We seek, among 15 films with (010) faces, a crystal with an ionisation energy of 7.5 eV to within 0.1 eV. Each candidate is calculated in turn with PBE, using CP2K. All structures had first been relaxed with PBEsol, and the present calculations were carried out on these relaxed structures.

Earlier calculations provide the band gap for every candidate, as collected below.

```json
[
  {"candidate": "TaAlO4(010)", "crystal structure": "Pbcn", "film": "5.6 Å", "band gap (eV)": 4.50},
  {"candidate": "Lu3InN4(010)", "crystal structure": "C2/m", "film": "8.3 Å", "band gap (eV)": 0.32},
  {"candidate": "Si2Ge3Sn(010)", "crystal structure": "Cm", "film": "4.0 Å, H-capped", "band gap (eV)": 2.02},
  {"candidate": "CuAgSnSe3(010)", "crystal structure": "Cm", "film": "6.2 Å", "band gap (eV)": 0.21},
  {"candidate": "ZnSb(010)", "crystal structure": "Pbca", "film": "3.8 Å", "band gap (eV)": 0.95},
  {"candidate": "Ta2O5(010)", "crystal structure": "Pmmn", "film": "13.0 Å", "band gap (eV)": 0.96},
  {"candidate": "Mg2SnS3(010)", "crystal structure": "Immm", "film": "8.2 Å", "band gap (eV)": 1.13},
  {"candidate": "ZrHfS4(010)", "crystal structure": "P2_1/m", "film": "7.5 Å", "band gap (eV)": 1.20},
  {"candidate": "CuAgS(010)", "crystal structure": "Pnma", "film": "7.9 Å", "band gap (eV)": 1.44},
  {"candidate": "Na3Ag2Cl5(010)", "crystal structure": "Immm", "film": "11.0 Å", "band gap (eV)": 2.16},
  {"candidate": "SiGe(010)", "crystal structure": "Ama2", "film": "16.6 Å, H-capped", "band gap (eV)": 0.84},
  {"candidate": "MnCd2S3(010)", "crystal structure": "Imm2", "film": "12.1 Å", "band gap (eV)": 0.80},
  {"candidate": "AlIn2SbP2(010)", "crystal structure": "Imm2", "film": "10.6 Å", "band gap (eV)": 0.39},
  {"candidate": "GaAl3N4(010)", "crystal structure": "Cm", "film": "4.7 Å", "band gap (eV)": 1.89},
  {"candidate": "SrTaNO2(010)", "crystal structure": "Pmc2_1", "film": "17.2 Å", "band gap (eV)": 1.60}
]
```

Earlier results for films with (010) faces show that those with a larger band gap mostly have a higher ionisation energy as well, and this guides the choice among the candidates.

We begin with AlIn2SbP2(010), for which the calculation gives 4.6 eV. As the last result is too low, we move to TaAlO4(010), whose band gap is larger at 4.50 eV, and obtain 7.5 eV. The calculation for TaAlO4(010) gives 7.5 eV, which meets the target, so TaAlO4(010) is the crystal sought.